Which of 13 crystals that contain lithium has a band gap of 2.38 eV, within 0.20 eV? The band gap is calculated for one candidate at a time with LAK in VASP 6.6.1. Lattice and atomic positions were taken from an earlier relaxation carried out with PBEsol.

The table gives the known mean atomic mass of all candidates.

| candidate | structure | mean atomic mass (u) |
|---|---|---|
| Li2Se | antifluorite | 31.0 |
| LiNbS2 | P-6m2 | 41.0 |
| LiCuO2 | C2/m | 25.6 |
| LiAlO2 | P4_12_12 | 16.5 |
| LiCuIr2O6 | R3 | 55.1 |
| LiMnPO4 | P-42c | 22.4 |
| Li3SbSe3 | R-3 | 54.2 |
| K2Li2SeS | Imma | 33.9 |
| NaLiTa2O6 | Pmm2 | 48.8 |
| LiAgF2 | R-3m | 38.2 |
| Cs2LiSbCl6 | Fm-3m | 60.7 |
| Li2PdPbO4 | I-4m2 | 48.9 |
| Li6HS2Br | C2 | 18.7 |

A guide for the search comes from earlier results for crystals that contain lithium. Within this group, a higher mean atomic mass mostly goes with a smaller band gap.

The first candidate is Li2PdPbO4, with a band gap of 0.00 eV. The value is too low, so the search turns to a lower mean atomic mass: Li2Se, at 31.0 u, gives 3.81 eV. A linear estimate from the last two results places the target near a mean atomic mass of 37.7 u. The closest remaining candidate is LiAgF2, with 38.2 u, which yields 2.34 eV. The deviation is within the tolerance. The crystal sought has therefore been found after three runs.